Among 11 crystals that contain yttrium, we look for a linear thermal expansion coefficient at 300 K of 11.2 ×10⁻⁶/K, give or take 0.2 ×10⁻⁶/K. The candidates are calculated one after another using PBEsol in VASP 6.6.1. The table below lists the shear modulus for every candidate, taken from earlier calculations.

```
candidate,structure,shear modulus (GPa)
YScP2O8,I-4m2,71.23
YSc3Ni4Bi4,P-43m,58.22
YNiSb,half-Heusler,61.91
YSc2N3,I4/mmm,145.92
Y2SO2,P-3m1,69.80
K3La2YTe6,C2/m,16.16
Y3TlC,Pm-3m,67.58
LaYNb2O8,C2,61.26
YZr3B8,P6/mmm,224.83
YRu3B2,P6/mmm,114.93
YP,rock salt,61.73
```

For crystals that contain yttrium, earlier results suggest a simple guide: a higher shear modulus usually comes with a smaller linear thermal expansion coefficient at 300 K.

For YScP2O8, the first candidate, we obtain 5.3 ×10⁻⁶/K. Too low. We move to K3La2YTe6, whose shear modulus is lower at 16.16 GPa, and get 18.3 ×10⁻⁶/K. A linear estimate from the last two results points to a shear modulus near 46.24 GPa. Among those left, YSc3Ni4Bi4 is closest with 58.22 GPa, and its result is 11.1 ×10⁻⁶/K. That meets the target of 11.2 ×10⁻⁶/K, and this crystal is the one we were after.